# Effect of share of Ta replaced by V on the maximum gap near the Fermi level of Ta2O5 (Pmmn)

Calculations with r2SCAN+SOC, performed in the unnamed plane-wave code, are used to determine the share of Ta replaced by V at which Ta2O5 (Pmmn) attains a maximum gap near the Fermi level of 1.971 eV, within 0.030 eV. Runs are restricted to the settings 0, 6.25, 12.5 and 25 %.

Starting at 25 %, the calculation gives 1.794 eV.

The value from the first run was too low, and that run already used an extreme setting. So the search can only go one way. 6.25 % comes next and gives 1.970 eV.

This satisfies the tolerance. In total the search comprised two runs.